Adjusting the pressure to reach a set mean nearest-neighbour distance in B2AsN (P-4m2)

To establish the pressure that gives B2AsN (P-4m2) a mean nearest-neighbour distance of 1.755 Å (tolerance 0.001 Å), a series of B3PW91 calculations was performed with VASP 6.6.1. Runs are available at 0, 2, 4 and 8 GPa and at no other settings.

The first run was performed at 0 GPa and gave 1.777 Å. The value obtained so far was too high. Since pressure usually brings the atoms closer together, the next run used 4 GPa, which gave 1.765 Å.

A linear estimate based on the last two runs places the target near 7.3 GPa. We therefore calculated at 8 GPa, the closest available setting, and obtained 1.755 Å. With this value inside the tolerance, the search was concluded.

For reference, the runs described above are summarised below in chronological order.

```
pressure (GPa),mean nearest-neighbour distance (Å)
0,1.777
4,1.765
8,1.755
```